### Matching a set bulk modulus within crystals that contain indium

Using r2SCAN+rVV10 in VASP 6.6.1, the bulk modulus is calculated candidate by candidate until one of the 14 crystals that contain indium comes within 7.00 GPa of 64.07 GPa.

Each candidate's volume per atom comes from earlier calculations and is shown in the following table.

| candidate | volume per atom (Å³) |
|---|---|
| GaInSb2 (P4/mmm) | 25.80 |
| InAu (rock salt) | 22.57 |
| InAgO2 (R-3m) | 14.65 |
| InPt3 (Cu3Au type) | 16.09 |
| LaIn (CsCl type) | 30.56 |
| La3InO (Pm-3m) | 25.97 |
| In4AsN3 (P-43m) | 18.23 |
| InTe (rock salt) | 29.76 |
| InGeTe3 (P-31m) | 32.00 |
| GaIn3N4 (P-43m) | 14.39 |
| InAs (zinc blende) | 28.18 |
| GaInN2 (R-3m) | 10.96 |
| Y3InO (Pm-3m) | 21.52 |
| GaIn3P4 (P-43m) | 24.04 |

Within crystals that contain indium, earlier results point to a lower bulk modulus for those with a larger volume per atom, in most cases. This serves as a guide in the search. Starting with InGeTe3, the calculation gives 26.82 GPa. Too low. The search turns to InAs, whose volume per atom of 28.18 Å³ is smaller, and finds 59.90 GPa. Here the search is complete. This is the crystal that matches 64.07 GPa.